Which volume per atom puts the pressure of Pd (diamond) at −0.5 GPa, within 1.0 GPa? Calculations with PBEsol in the unnamed plane-wave code settle it. Runs are only available at 20.248, 22.089, 22.962, 23.93, 24.851 and 25.771 Å³.

Starting at 20.248 Å³: 14.9 GPa. Since a smaller volume means a higher pressure and the value so far is too high, 22.962 Å³ is the next setting to try. It gives 0.0 GPa. This is within the tolerance, and the search is done.